Finding a crystal with a target transverse speed of sound among elemental crystals

The task is to pick, from 12 elemental crystals, a crystal whose transverse speed of sound is 2.09 km/s, within 0.10 km/s. The transverse speed of sound is computed with PBEsol in VASP, one candidate after another. Earlier calculations give the volume per atom for every candidate, listed below.

\begin{tabular}{lrr}
\hline
candidate & structure & volume per atom (Å³) \\
\hline
Rb & hcp & 86.615 \\
Cu & P6\_3/mmc & 11.357 \\
Co & Fd-3m & 10.937 \\
Si & Ia-3 & 17.998 \\
Se & P3\_221 & 24.043 \\
Au & hcp & 17.020 \\
Pd & fcc & 14.520 \\
P & R-3m & 15.102 \\
Zr & fcc & 22.269 \\
Bi & R-3m & 34.421 \\
Ni & hcp & 10.396 \\
Sb & bcc & 25.814 \\
\hline
\end{tabular}

Among elemental crystals, the earlier results show a trend: a larger volume per atom mostly comes with a lower transverse speed of sound. This tells us where to look. Starting with Ni, the calculated transverse speed of sound is 3.08 km/s. The value is above the target. A crystal with a larger volume per atom is needed, so I took Sb (volume per atom of 25.814 Å³), and it gives 1.86 km/s. A straight line through the last two results puts the target at a volume per atom of about 22.907 Å³. Of the remaining candidates, Zr is closest, at 22.269 Å³, and it gives 2.19 km/s. So this is the one, and the search ends after three runs.